For Mo (bcc), the pressure is varied until the calculated lattice parameter a equals 3.1530 Å within 0.0010 Å. All runs use PBE in VASP. Only the following settings can be evaluated: 0, 1.5, 3 and 6 GPa.

A first calculation at 1.5 GPa yields 3.1566 Å. At this stage the result is too high. It is known that pressure usually shortens the lattice parameters. The search therefore moves to 6 GPa, where the value is 3.1395 Å. A linear estimate from the last two runs places the target near 2.4 GPa. The run is therefore made at 3 GPa, the closest available setting, and gives 3.1508 Å. Although the results for 1.5 GPa and 3 GPa enclose the target of 3.1530 Å, neither lies within the tolerance, and no setting between them is available. The closest result is 3.1508 Å, obtained with 3 GPa. A linear estimate puts the required setting at about 2.4 GPa.